Question: which of 12 crystals that contain nickel reaches a longitudinal speed of sound of 6.08 km/s, within 0.08 km/s? Candidates are taken one by one and calculated with MACE-MPA-0 in MACE 0.3.16. Each candidate's mean atomic mass is known beforehand:

| candidate | mean atomic mass (u) |
|---|---|
| NiPdGe (P-62m) | 79.2 |
| NbNi6Mo (P-6m2) | 67.6 |
| FeNi3S8 (R-3) | 40.7 |
| NiRu2SiGe2 (P3m1) | 72.4 |
| Fe2Ni2PdPt3 (Pmmm) | 115.1 |
| CoNiSiGe (Pmn2_1) | 54.6 |
| Fe2NiPt (Cmmm) | 91.4 |
| TiNi3Si3Ge (Pm) | 47.6 |
| LuNiBi (half-Heusler) | 147.5 |
| Ni6As2P (P-6) | 59.2 |
| CoNi4 (C2/m) | 58.7 |
| Ni2Pd3PtSi3 (Amm2) | 79.6 |

Earlier results for crystals that contain nickel show that those with a higher mean atomic mass mostly have a lower longitudinal speed of sound. This guides the choice of the next candidate. Candidate 1 is CoNi4. The calculation gives 6.30 km/s. Above the target. Next is NbNi6Mo, with a mean atomic mass of 67.6 u, which is higher. The calculation gives 6.04 km/s. That matches the target 6.08 km/s within the tolerance, and the search ends after two runs.